To locate the strain along [100] under uniaxial stress that brings the mean nearest-neighbour distance of TiGeO4 (Pmmm) to 1.9420 Å (tolerance 0.0010 Å), we carried out a series of PBE calculations with Quantum ESPRESSO. Calculations are available only at the following settings: -2, -1, 0, +1 and +2 %.

The first setting, -2 %, gives a value of 1.9127 Å. It is known that stretching a crystal usually moves its atoms apart. As the value so far was too low, the search moved to 0 %, where the result was 1.9291 Å. A linear estimate from the last two results places the target near +1.6 %. At the closest available setting, +2 %, we obtain 1.9423 Å. The tolerance is thus satisfied, and the search terminates after three runs.